Among 16 crystals that contain titanium, the aim was to find one with a maximum zone-centre phonon frequency without LO shift of 1096.38 cm⁻¹ within 20.00 cm⁻¹. The maximum zone-centre phonon frequency without LO shift was calculated for one candidate at a time with MACE-MPA-0 in MACE.

For each candidate, the volume per atom was already available from earlier calculations and is listed here.

| candidate | structure | volume per atom (Å³) |
|---|---|---|
| TiGa | P4/mmm | 15.7 |
| Ti3PbO8 | Cmmm | 11.6 |
| MgTiPd2 | P4/mmm | 16.3 |
| TiVC | P4/nmm | 11.5 |
| Ti6CoCu | P-6m2 | 15.2 |
| Ti2NiRh | P4/mmm | 14.3 |
| BaTiO3 | P4mm | 13.4 |
| ZrTiCd2O6 | P4/mmm | 13.1 |
| HfTiFe2H2 | Amm2 | 10.2 |
| TiNi2Ge | Pmmn | 12.7 |
| Ba2TiNbO6 | Fm-3m | 13.8 |
| TiAl2Cu | P4/mmm | 14.6 |
| MgTi4MnO8 | F-43m | 11.4 |
| NaLaTi2O6 | Amm2 | 12.0 |
| Ti3Al8Mo | Imm2 | 15.6 |
| BaTiTeO2 | I4mm | 19.1 |

Earlier results for crystals that contain titanium showed that those with a larger volume per atom mostly had a lower maximum zone-centre phonon frequency without LO shift. This guided the choice of candidates.

The search began with BaTiO3, which gave 553.89 cm⁻¹. Since the value fell short of the target, the next candidate had a smaller volume per atom. This was HfTiFe2H2 (10.2 Å³), which gave 1098.25 cm⁻¹. This matched the target of 1096.38 cm⁻¹ within the tolerance, so this crystal was the one being looked for.